Goal: among 12 crystals that contain zirconium, one with a band gap of 1.8 eV, within 0.2 eV. The band gap is calculated per candidate with revPBE in GPAW. The geometries used here come from earlier relaxations with PBEsol. The mean atomic mass of every candidate is already known and is listed below.

```
candidate           mean atomic mass (u)
Li8ZrO6 (R-3)                      16.18
ZrNiSi2 (Pmn2_1)                   51.52
ZrHfGe2O8 (I-4m2)                  45.25
BaZrIn6 (P4/mmm)                  114.68
Zr2HfO6 (I4/mmm)                   50.77
ZrHf2TiO8 (Pm)                     52.01
Sr3ZrSn2O9 (Cmmm)                  49.03
BaSrZr2O6 (R3m)                    50.34
Zr2Ta3 (R-3m)                     145.06
BaZrAl2O6 (P4/mmm)                 37.85
Zr2TiTaSi4 (Pm)                    65.45
Zr3HfO8 (P-4m2)                    48.35
```

Earlier results for crystals that contain zirconium show that those with a higher mean atomic mass mostly have a smaller band gap. This guides the choice of the next candidate. The search begins with ZrNiSi2, which gives 0.0 eV. We need a higher value and therefore a lower mean atomic mass. The next candidate, Li8ZrO6 (16.18 u), yields 5.1 eV. A straight line through the last two results puts the target at a mean atomic mass of about 39.05 u. Of those left, BaZrAl2O6 comes nearest (37.85 u), and it gives 1.8 eV. This crystal is the one that was looked for, and the search ends.